Using the unnamed code with r2SCAN, we calculate the minimum optical phonon frequency of 11 crystals with the hcp structure, one at a time, looking for a value of 89.87 cm⁻¹ within 6.00 cm⁻¹.

The following table gives the mean nearest-neighbour distance for each candidate, as found in earlier calculations.

```
candidate  mean nearest-neighbour distance (Å)
Fe                                       2.381
Pb                                       3.509
In                                       3.308
Sn                                       3.338
La                                       3.724
Rh                                       2.677
Mg                                       3.150
Os                                       2.676
Cu                                       2.530
Y                                        3.554
Hf                                       3.125
```

Among crystals with the hcp structure, a larger mean nearest-neighbour distance has mostly gone with a lower minimum optical phonon frequency in earlier results. This helps us decide which candidate to try.

1. First, Fe is calculated, giving a minimum optical phonon frequency of 246.15 cm⁻¹.
2. Too high. A larger mean nearest-neighbour distance should help, so Sn is next, with a mean nearest-neighbour distance of 3.338 Å. It gives 12.08 cm⁻¹.
3. From a straight line through the two most recent results, we need a mean nearest-neighbour distance of about 3.020 Å. Hf, with 3.125 Å, is the closest of the remaining candidates and gives 87.74 cm⁻¹.

The target of 89.87 cm⁻¹ is met within the tolerance, so this is the crystal we wanted.